It is to be determined at which strain along [110] under uniaxial stress a uniaxial stress of 2.50 GPa ± 0.50 GPa is obtained for Ba4ScTa2SbO12 (P4/mmm). PBEsol calculations are run in the unnamed plane-wave code for this. Only the settings -2, -1, +1 and +2 % can be used for the runs.

A first run at +2 % gives 4.90 GPa. It is known that more stretching needs more tensile stress. With the current value too high, the search was therefore moved to +1 %, which gave 2.57 GPa. The result lies close enough to the target, and no further runs are needed. In total, two runs were made.